The aim is to find, among 13 films that contain silicon, one with an ionisation energy of 7.458 eV (tolerance 0.100 eV). Candidates are calculated one by one using PBEsol in Quantum ESPRESSO.

Previous calculations supply the band gap of each candidate, shown in the table that follows.

```
candidate          crystal structure                               film  band gap (eV)
Si2N2O(110)                   Cmc2_1                              4.7 Å          3.385
Si3GeSn2(010)                   Imm2                    8.3 Å, H-capped          0.638
SiGe3(010)                      Imm2                   13.1 Å, H-capped          0.361
ZrSiO4(001)                   I4_1/a                             10.5 Å          4.096
TiSiN2O(010)                      Cc                             11.6 Å          1.875
SiSn3(11-20)                    P3m1                    4.4 Å, H-capped          2.236
Cd2Si2AsP3(11-20)                  –             8 Å, As at the surface          0.478
Si3Sn(100)                      P2/m                   22.8 Å, H-capped          0.182
SnGeSiC(11-20)                  P3m1                              3.7 Å          0.749
Si5Sn(11-20)                    P3m1                    5.9 Å, H-capped          1.384
ZrSi3O8(010)                    Cmmm                              9.5 Å          2.261
Si3GeBr(010)                       –  13 Å, H-capped, Br at the surface          0.372
Si2Ge2H(010)                       –   13 Å, H-capped, H at the surface          0.400
```

For films that contain silicon, earlier results link a larger band gap to a higher ionisation energy in most cases, so candidates were chosen with this in mind. First candidate: TiSiN2O(010), 5.227 eV. As the result falls short of the target, the next candidate has a larger band gap. ZrSiO4(001) (4.096 eV) yields 7.422 eV. The result lies within the tolerance, which makes this the crystal being looked for.